Which crystal fits? A target maximum zone-centre phonon frequency without LO shift among crystals of three elements

Which of 12 crystals of three elements has a maximum zone-centre phonon frequency without LO shift of 685.6 cm⁻¹, within 20.0 cm⁻¹? We calculate the maximum zone-centre phonon frequency without LO shift for one candidate at a time. Each run uses PBEsol in the unnamed plane-wave code.

We start from known values. The table shows the mean nearest-neighbour distance of each candidate, taken from earlier calculations.

```
candidate  structure  mean nearest-neighbour distance (Å)
Sc3AlO         Pm-3m                                2.348
HgAsSe2         R-3m                                2.772
NbVB            P3m1                                2.146
ZrGeO4         P-4m2                                1.948
Ca3PbSe4        Pmmm                                2.945
TlPbI3          Cmcm                                3.233
TaSi5Ge6          C2                                2.413
TaAlO4          Pbcn                                1.890
AlRu2W       Heusler                                2.628
TaGeC2           R3m                                2.020
ThCu2Si2      I4/mmm                                2.532
Ga3SbN2       Cmc2_1                                2.093
```

Among crystals of three elements, a larger mean nearest-neighbour distance mostly goes with a lower maximum zone-centre phonon frequency without LO shift. This is known from earlier results. It guides the choice of candidates.

We start with Ca3PbSe4. The result is 213.7 cm⁻¹. Too low. We move to a smaller mean nearest-neighbour distance and choose Ga3SbN2 (2.093 Å). The result is 578.0 cm⁻¹. This is too low. So we pick a crystal with a smaller mean nearest-neighbour distance: TaAlO4, with 1.890 Å. It gives 852.0 cm⁻¹. By a straight line through the last two results, we need a mean nearest-neighbour distance of about 2.013 Å. TaGeC2 has 2.020 Å, the nearest value left. Its result is 630.5 cm⁻¹. A linear estimate from the last two results points to a mean nearest-neighbour distance near 1.988 Å. The closest remaining candidate is ZrGeO4 (1.948 Å). The result is 699.4 cm⁻¹. This crystal meets the tolerance. The search ends after five runs.